The task is to find the pressure at which the Fermi velocity of TaPtIrW (Pmm2) reaches 4.55 ×10⁵ m/s, within 0.01 ×10⁵ m/s. Calculations with r2SCAN in VASP 6.6.1 answer it. Only 0, 4, 8 and 12 GPa can be used. Other settings are not available for runs.

The search starts at 8 GPa. The result is 4.47 ×10⁵ m/s.
That is too low. The direction is not yet known. A second run goes at 0 GPa. It gives 4.31 ×10⁵ m/s.
The last two runs define a straight line. It meets the target near 12.0 GPa. The run is made at 12 GPa, the nearest setting, and gives 4.55 ×10⁵ m/s.
That is close enough to 4.55 ×10⁵ m/s. No further runs are needed.

Below is the full list of runs. The rows follow the order of the calculations.

```
pressure (GPa),mean Fermi velocity (×10⁵ m/s)
8,4.47
0,4.31
12,4.55
```